### Strain along [0001] under uniaxial stress required for a given volume per atom of In4As2PN (R3m)

For In4As2PN (R3m), the strain along [0001] under uniaxial stress is varied until the volume per atom equals 24.747 Å³ within 0.030 Å³. Each run uses PBE in VASP. For this search, runs are limited to -4.5, -3, -1.5 and 0 %.

At 0 %, the first calculation yields 25.235 Å³. So far the result is too high. It is known that stretching a crystal usually gives it more volume. The next setting is therefore -3 %, and it yields 24.893 Å³. Fitting a straight line to the last two results puts the target near -4.3 %. The run is made at -4.5 %, the nearest available setting, and gives 24.730 Å³. With this result inside the tolerance of the target, the search is complete.